### Crystals that contain aluminium with a desired minimum direct gap

Using VASP with G0W0@PBEsol, we screen 12 crystals that contain aluminium one by one for a minimum direct gap of 2.37 eV within 0.10 eV. All crystal structures had been relaxed with PBEsol prior to these calculations.

Each candidate's mean atomic mass is available beforehand:

```
candidate,structure,mean atomic mass (u)
Al2O3,R-3,20.4
GaAl3N4,Pm-3m,25.8
Al3InN4,P3m1,31.5
AlGa3As2P2,P-4m2,56.0
Al3As2P,P3m1,43.6
AlIn3N4,P3m1,53.4
Sc2AlGaO6,P-6m2,28.3
AlInCu2O4,P2/m,41.6
AlInP2,R3m,50.9
ScAl2GaN4,P3m1,28.1
AlGaCu2O4,P-3m1,36.0
Al2GaInN4,Pm,36.8
```

For crystals that contain aluminium, earlier results link a higher mean atomic mass mostly to a smaller minimum direct gap. This guides the selection.

We start with AlGaCu2O4, whose minimum direct gap comes out as 3.52 eV.

This is too high, so a crystal with a higher mean atomic mass follows: Al3As2P (43.6 u), giving 2.98 eV.

From a straight line through the last two points, the target lies at a mean atomic mass near 52.2 u. We calculate AlIn3N4 (53.4 u) and obtain 0.77 eV.

Too low. A lower mean atomic mass is needed, so AlInP2 (mean atomic mass 50.9 u) is calculated, giving 2.33 eV.

This is the crystal sought, found after four runs.